Finding the biaxial strain in the (111) plane at which the band gap of Li2O (antifluorite) is 4.764 eV, within 0.007 eV, took several PBEsol calculations in Quantum ESPRESSO, which I describe below. Bear in mind that the calculations can be set up at -1.2, 0, +1.2 and +2.4 % and at no other settings.

The first setting was 0 %, with a result of 4.891 eV.

The value was too high. A single run says nothing about the direction, so the second run went to +2.4 %, where the result was 4.767 eV. Since this lies within the tolerance, the search was complete after two runs.